It was to be found at which biaxial strain in its plane the mean nearest-neighbour distance of In4Se3S (single layer) comes to 2.6490 Å, within 0.0010 Å. For this, calculations were run with PBE in VASP. No runs can be made at settings other than 0, +0.8, +1.6 and +2.4 %.

First, a run at 0 % was made, giving 2.6338 Å. The run so far gave a value that is too low, and stretching a crystal usually moves its atoms apart. This points towards +0.8 %, which was run next and gave 2.6417 Å.

The last two runs, joined by a straight line, reach the target at about +1.54 %. The run at +1.6 %, the nearest available setting, gave 2.6497 Å. At +1.6 %, the value of 2.6497 Å meets the target. The search took three runs.

For reference, the runs are collected in the table below, in order of execution.

| strain (%) | mean nearest-neighbour distance (Å) |
|---|---|
| 0 | 2.6338 |
| 0.8 | 2.6417 |
| 1.6 | 2.6497 |